# Finding the strain along [110] under uniaxial stress that gives Sr2HfSnO6 (I4/m) a chosen mean nearest-neighbour distance

The task is to find the strain along [110] under uniaxial stress at which Sr2HfSnO6 (I4/m) has a mean nearest-neighbour distance of 2.1480 Å, to within 0.0002 Å. The calculations use LDA in VASP. Only the following settings are available for runs: -1, 0, +1 and +2 %.

At 0 %, the starting point, the result is 2.1466 Å.

Because stretching a crystal usually moves its atoms apart, a result that is too low points toward +1 %. Running at +1 %, we obtain 2.1475 Å.

A straight line through the last two runs reaches the target at about +1.6 %. The nearest available setting is +2 %, which gives 2.1484 Å.

The available settings +1 % and +2 % are neighbours, and the target of 2.1480 Å lies between their results, yet neither result is within the tolerance. The closest of the two is +2 %, with 2.1484 Å. A straight line between the two results reaches the target at about +1.6 %.